We search for the biaxial strain in the (0001) plane that brings the density of Sb2Te3 (R-3m) to 6.701 g/cm³ within 0.010 g/cm³, using PBEsol+D3 in GPAW. The setup permits calculations at -1, 0, +1 and +2 % and at no other settings.

Starting at 0 %, the result is 6.827 g/cm³.

The current result is too high, and stretching a crystal usually lowers its density. The search therefore tries +2 % next and obtains 6.702 g/cm³.

This lies within the tolerance around the target of 6.701 g/cm³, so the search stops after two runs.